At which biaxial strain in the (0001) plane does the minimum direct gap of WSeS (P-6m2) reach 1.254 eV, within 0.020 eV? We answer this with r2SCAN calculations in VASP 6.6.1. The structures used here had already been relaxed with another method, PBE+D3(BJ). The available settings are -1, 0, +1 and +2 %, and no others can be used for a run.

The first run, at 0 %, gives 1.099 eV.
That is too low, and from a single run we cannot tell which way to go. A second run at +2 % gives 0.820 eV.
A straight line through the last two runs reaches the target at about -1.1 %. The nearest setting available is -1 %, and it gives 1.259 eV.
With this, we are within the tolerance of the target, and no further runs are needed.